Finding the pressure at which ScAgC2 (P4/nmm) reaches a target density

We seek the pressure at which the density of ScAgC2 (P4/nmm) reaches 5.65 g/cm³ within 0.01 g/cm³, using calculations with PBE in VASP. The accessible settings are limited to 0, 2, 4 and 6 GPa.

At 4 GPa, the first run yields 5.83 g/cm³. The current value is too high, and pressure raises the density. Accordingly, 2 GPa is tried next and yields 5.75 g/cm³. A linear estimate from the last two runs puts the target at about −0.5 GPa. The nearest setting available is 0 GPa, which gives 5.65 g/cm³. This lies within tolerance, so the search stops after three runs.